### Which biaxial strain in the (001) plane brings the mean nearest-neighbour distance of TiMoSi2 (Pmm2) to a set value?

The task is to find the biaxial strain in the (001) plane at which TiMoSi2 (Pmm2) has a mean nearest-neighbour distance of 2.64 Å, within 0.01 Å. Calculations with r2SCAN in VASP 6.6.1 provide the answer. Only the settings -1.5, -0.75, 0, +0.75 and +1.5 % are available for runs.

A first calculation at 0 % gives 2.61 Å.

The current value is too low. From physics we know that stretching a crystal usually moves its atoms apart, so +0.75 % is the sensible next choice. It yields 2.62 Å.

Drawing a straight line through the last two results puts the target near +2.25 %. The run at +1.5 %, the nearest setting, gives 2.64 Å.

This lies within the tolerance, so the search stops.

The table below lists every run described above, in the order in which they were made.

| strain (%) | mean nearest-neighbour distance (Å) |
|---|---|
| 0 | 2.61 |
| 0.75 | 2.62 |
| 1.5 | 2.64 |